Calculations with PBE in VASP were used to determine the strain along [010] under uniaxial stress for which MgCd2HgSe4 (Pmm2) reaches a uniaxial stress of 0.6 GPa, within 0.1 GPa. Calculations are available only at -3, -1.5, +1.5 and +3 %, so the answer is limited to these settings.

A first calculation at -3 % yields -1.3 GPa.

The value so far is too low, and since more stretching needs more tensile stress, the next run moved to -1.5 %, which gave -0.6 GPa.

The last two runs, joined by a straight line, suggest roughly +1.1 %, and the nearest setting we could use, +1.5 %, yields 0.6 GPa.

That is close enough to the target, 0.6 GPa, and the search stops here after three runs.